Target: a density of 6.204 g/cm³, within 0.300 g/cm³, among 13 crystals that contain niobium. Method: LAK in VASP, one candidate per run. The mean atomic mass of each candidate is already known and is listed below.

```
candidate                  mean atomic mass (u)
SrNbO3 (cubic perovskite)                    46
Ta3NbC4 (Pm-3m)                              85
Hf2Ta2NbC5 (Imm2)                            87
HfNbB4 (P6/mmm)                              52
NbGe2 (P6_222)                               79
NbMo (R-3m)                                  94
KYNb2O6 (I-42m)                              41
NbAlFe2 (Heusler)                            58
TaNbN2 (Pmm2)                                75
NbW (Cmmm)                                  138
Nb3Ge (Pm-3n)                                88
HfTiNb2N4 (P2/m)                             59
NbRuMo2 (F-43m)                              96
```

A guide for the search comes from earlier results for crystals that contain niobium. Within this group, a higher mean atomic mass mostly goes with a higher density.

Candidate 1 is KYNb2O6, giving 5.282 g/cm³. The result lies below the target, which points to a higher mean atomic mass. The next candidate is HfNbB4, with 52 u, and it gives 8.918 g/cm³. A straight line through the last two results puts the target at a mean atomic mass of about 44 u. Of the remaining candidates, SrNbO3 comes nearest (46 u), and it gives 5.485 g/cm³. The search ends here without a match. From the results so far and the rule that guided the search, the wanted crystal should have a mean atomic mass between 46 u and 52 u, but none of the untried candidates falls in that range. The closest result was that of SrNbO3, with 5.485 g/cm³.